## Matching a chosen minimum direct gap among crystals that contain selenium: a worked exercise

Problem: which of 12 crystals that contain selenium has a minimum direct gap of 0.55 eV, within 0.08 eV? We calculate the minimum direct gap one candidate at a time, with HSEsol in VASP. The crystal structures were relaxed beforehand with PBEsol. The mean atomic mass of each candidate is already known. It is listed below.

```
candidate	mean atomic mass (u)
Zn3SeS2 (P3m1)	56.5
Pb4Se3S (P4/mmm)	137.2
Ge2SnSe3 (Cm)	83.5
MgHgSe2 (P3m1)	95.7
SrTiSeO2 (Pmm2)	49.3
LiCoSeO (R3m)	40.2
Sc2GeTe2Se2 (Imm2)	82.2
HgPbSe2 (P3m1)	141.4
Zn2SeS (R3m)	60.4
MgHgTeSe (Pmm2)	107.9
Pb2SeS (Pmn2_1)	131.4
OsSe2 (Pnnm)	116.1
```

For crystals that contain selenium, earlier results link the mean atomic mass to the minimum direct gap. A higher mean atomic mass mostly comes with a smaller minimum direct gap. The search follows this trend.

A first calculation for MgHgTeSe yields a minimum direct gap of 1.16 eV.

The result exceeds the target. The next candidate should have a higher mean atomic mass. We take Pb4Se3S, whose mean atomic mass is 137.2 u, and obtain 0.60 eV.

This is within the tolerance. So this crystal is the one we were looking for.